At which strain along [010] under uniaxial stress does Ba4Ti2PtO10 (Cmce) have a volume per atom of 14.67 Å³, within 0.01 Å³? This is determined with PBEsol calculations in the unnamed plane-wave code. Only the following settings are available for runs: 0, +1, +2 and +3 %.

The first run, at 0 %, gives 14.61 Å³. Stretching a crystal usually gives it more volume. As the value is too low, +2 % is the next setting to try. It gives 14.72 Å³. A linear estimate from the last two runs puts the target at about +1.1 %. The run at +1 %, the closest setting, gives 14.67 Å³. The target is met within the tolerance, which ends the search.